For ZrSnPb2O6 (Pm), which biaxial strain in the (001) plane gives a minimum direct gap of 2.254 eV, within 0.010 eV? Each run is an LDA calculation in CP2K 2026.2. The crystal structures were relaxed beforehand with a different method, r2SCAN. The calculations can be done at -0.75, 0, +0.75 and +1.5 % and at no other setting.

The search begins at +1.5 %, with a result of 2.171 eV. A value that is too low at an end setting leaves one direction open. The search takes that direction. +0.75 % gives 2.257 eV. That meets the tolerance, and the search stops after two runs. Interpolation between the runs puts exactly 2.254 eV at about +0.776 %.